Task: find the biaxial strain in the (0001) plane at which the volume per atom of Pd4SiGe (P-6) reaches 14.852 Å³, within 0.007 Å³. We answer this with PBE calculations in VASP. The available settings are -2.25, -1.5, -0.75 and 0 %. No other values can be used.

First we calculate at 0 %. This gives 14.906 Å³. With −1.5 % we get 14.817 Å³. We chose this setting because the last value was too high and stretching a crystal usually gives it more volume. A linear estimate from the last two runs gives about −0.91 %. The nearest setting available is −0.75 %. There we get 14.855 Å³. The result is within the tolerance. The search is done.